Goal: the biaxial strain in the (001) plane at which the band gap of LiC (Immm) reaches 3.767 eV, within 0.010 eV. Calculations with r2SCAN in GPAW answer this. Relaxation of the structures was done earlier, with PBEsol. Only the settings -0.8, 0, +0.8 and +1.6 % are available for runs.

At -0.8 %, the first run gives 3.564 eV. Result of the first run: too low, at the end of the range of settings. The search therefore continues on the one remaining side, with 0 %, which gives 3.636 eV.

A linear estimate from the last two runs puts the target near +1.46 %. We run at +1.6 %, the closest available setting, and get 3.773 eV. The target, 3.767 eV, is met within tolerance. Search complete.